Which biaxial strain in the (001) plane gives MnHgSeS (Cm) a volume per atom of 25.151 Å³, within 0.060 Å³? Each run is a PBEsol calculation in VASP. Runs are limited to 0, +1.5, +3 and +4.5 %.

The first run, at 0 %, gives 24.357 Å³. So far the result is too low. Because stretching a crystal usually gives it more volume, the search moves to +3 %. The result there is 25.114 Å³. This is within the tolerance, so the search ends.